## A search through films with (010) faces for a given net spin moment per atom

Which of 10 films with (010) faces has a net spin moment per atom of 1.60 μB, within 0.07 μB? To find out, the net spin moment per atom is calculated with r2SCAN in the unnamed plane-wave code, one candidate at a time. The crystal structures used here had previously been brought to equilibrium with PBEsol.

For every candidate, the density of states near the Fermi level is known from previous calculations, as the following table shows.

| candidate | crystal structure | film | DOS within 0.2 eV of the Fermi level (states/eV per atom) |
|---|---|---|---|
| Mn2CoNiP2(010) | P2_1/m | 6.8 Å | 0.5 |
| FeCoRu(010) | – | 8 Å, Ru at the surface | 0.9 |
| Fe2Ni(010) | Immm | 8.4 Å | 0.8 |
| TiRuO4(010) | – | 13 Å, O at the surface | 0.3 |
| FeNi3B4(010) | Amm2 | 7.1 Å | 0.3 |
| MnCrAs2(010) | – | 12 Å, Cr at the surface | 0.6 |
| Fe3CoNiPd(010) | Cm | 7.2 Å | 0.8 |
| MnCoP(010) | Pnma | 3.4 Å | 0.7 |
| VMn2CrAs4(010) | – | 12 Å, V at the surface | 0.7 |
| Zr2Ti2VN5(010) | Imm2 | 4.4 Å | 0.5 |

In earlier calculations on films with (010) faces, a higher density of states near the Fermi level has mostly been accompanied by a larger net spin moment per atom, which gives the search a sensible direction. The search starts with Mn2CoNiP2(010), which gives 1.25 μB. Since the value is below the target, the search moves to a crystal with a higher density of states near the Fermi level, namely MnCrAs2(010) (0.6 states/eV per atom), which gives 1.32 μB. That is too low, so the next candidate should have a higher density of states near the Fermi level: MnCoP(010), with 0.7 states/eV per atom. It gives 1.60 μB. This result is close enough to the target of 1.60 μB, which makes this crystal the one sought.